Screening of crystals that contain aluminium for a target band gap

To identify a crystal with a band gap of 0.55 eV (tolerance 0.07 eV) among 9 crystals that contain aluminium, LDA calculations were run in SIESTA for one candidate at a time. Earlier calculations had given the mean nearest-neighbour distance of every candidate. These values are collected in the following table.

| candidate | structure | mean nearest-neighbour distance (Å) |
|---|---|---|
| TiAl9Ni2Pt3 | R3 | 2.47 |
| ZnAl4CdO8 | F-43m | 1.92 |
| Al3As2P | I-4m2 | 2.41 |
| ScAl2Ag3O6 | C2/m | 1.96 |
| ScZnAlSnN4 | Pm | 1.97 |
| Ti2AlCuO6 | P4/mmm | 2.00 |
| Al2CuIr | P4/mmm | 2.55 |
| AlGaIn4As3P3 | Cm | 2.47 |
| Al3NiPtRh | P4mm | 2.52 |

Earlier results for crystals that contain aluminium had shown a tendency for those with a larger mean nearest-neighbour distance to have a smaller band gap, and the search made use of this. A first calculation for Ti2AlCuO6 yielded a band gap of 0.00 eV. The value was below the target. A crystal with a smaller mean nearest-neighbour distance, ZnAl4CdO8 at 1.92 Å, was calculated next and yielded 3.45 eV. Fitting a straight line to the last two points gave a mean nearest-neighbour distance of roughly 1.99 Å for the target. The candidate nearest to this, ScZnAlSnN4 (1.97 Å), gave 1.01 eV. No further candidate was calculated. Taken together, the results and the search rule indicated mean nearest-neighbour distance between 1.97 Å and 2.00 Å for the wanted crystal, yet no untried candidate had a value there. Of all the results, that of ScZnAlSnN4 came closest, with 1.01 eV.